Which of 8 crystals that contain carbon has a Debye temperature of 661 K, within 10 K? The Debye temperature is calculated for one candidate at a time. The calculations use PET-MAD-S 1.6 in UPET 0.3.1.

The mean nearest-neighbour distance of every candidate is known from earlier calculations. Here they are.

| candidate | structure | mean nearest-neighbour distance (Å) |
|---|---|---|
| WMoC | R3m | 2.14 |
| Nb2WCN2 | C2 | 2.21 |
| Ta3Nb3C2N | P3 | 2.17 |
| Si4SnC5 | I-4m2 | 1.93 |
| SnC | rock salt | 2.37 |
| Sc2Cu3Ru3C2 | Pmmm | 2.14 |
| Ta2CS | P6_3/mmc | 2.30 |
| TiMoC | I-4m2 | 2.05 |

Among crystals that contain carbon, a larger mean nearest-neighbour distance mostly goes with a lower Debye temperature. Earlier results show this. We use it to pick the next candidate.

Start with WMoC. The calculation gives 412 K. That is too low. So the next crystal should have a smaller mean nearest-neighbour distance. The choice is Si4SnC5, with a mean nearest-neighbour distance of 1.93 Å. It gives 872 K. The last two results define a straight line. That line meets the target at a mean nearest-neighbour distance near 2.03 Å. So TiMoC is next, at 2.05 Å. It yields 556 K. The search ends here without a match. The results so far and the guiding rule place the wanted mean nearest-neighbour distance between 1.93 Å and 2.05 Å. No untried candidate falls in that range. The closest result came from TiMoC, with 556 K.